Target: lattice parameter a of VSnS4 (Cmmm) equal to 8.1887 Å, tolerance 0.0050 Å. Variable: pressure. Method: PET-OMat-S. Program: UPET. Runs are available only at the following settings: 0, 0.5, 1, 1.5 and 2 GPa.

Run 1, at 2 GPa: 8.1374 Å. Because pressure usually shortens the lattice parameters, and the value obtained so far is too low, the search moves to 1.5 GPa. This run gives 8.1642 Å. The last two results, joined by a straight line, put the target near 1.04 GPa. The run is made at 1 GPa, the closest available setting, and gives 8.1891 Å. The result agrees with the target of 8.1887 Å within the tolerance. The search is complete after three runs.